## Crystals that contain sulfur screened for a given density

This search went through 11 crystals that contain sulfur to find one with a density of 3.47 g/cm³, within 0.09 g/cm³, with the density obtained for each candidate in turn from PBE calculations in the unnamed plane-wave code. For all candidates, the mean atomic mass was available in advance, as listed in the following table.

| candidate | structure | mean atomic mass (u) |
|---|---|---|
| Ge2SnTe2S | Cm | 92 |
| Zr2HfTiS8 | P-4m2 | 55 |
| ZrTiS4 | P-4m2 | 45 |
| Cd4SnTe2S3 | I4mm | 92 |
| In2GeTe2S2 | I-4m2 | 89 |
| MgZn4S5 | R3m | 45 |
| ZnS | zinc blende | 49 |
| Ca4VPS8 | C2/m | 36 |
| Al2CdS4 | spinel | 42 |
| Ga2TeS2 | P1 | 66 |
| Ba2Hf2S5O | I4/mmm | 81 |

Among crystals that contain sulfur, earlier results indicated that the density was mostly higher where the mean atomic mass was higher. The search was guided by this.

Cd4SnTe2S3 was taken first, and its density came out at 6.05 g/cm³.

Because the last result was too high, ZrTiS4, with a lower mean atomic mass of 45 u, was calculated next and gave 3.77 g/cm³.

With the result too high, we chose Al2CdS4, whose mean atomic mass of 42 u was lower. Its calculation gave 3.51 g/cm³.

With this result close enough to 3.47 g/cm³, the search among the crystals was complete.